This entry determines, by calculations with PBEsol in SIESTA 5.4.2, the thickness of a film with (11-20) faces that brings the minimum direct gap of Zn4Se3S (R3m) to 2.271 eV within 0.040 eV. Results can be obtained at 3.9, 5.9, 7.9 and 9.8 Å and at no other setting.

The search begins at 5.9 Å, which gives 2.461 eV.
The result lies above the target. To learn which way to go, a second calculation is made at 3.9 Å, giving 3.072 eV.
The change moved away from the target, and 7.9 Å, in the opposite direction, is tried next, giving 2.410 eV.
The previous step moved towards the target without reaching it. Continuing to 9.8 Å yields 2.255 eV.
The result meets the target within the tolerance, and the search stops here, after four runs.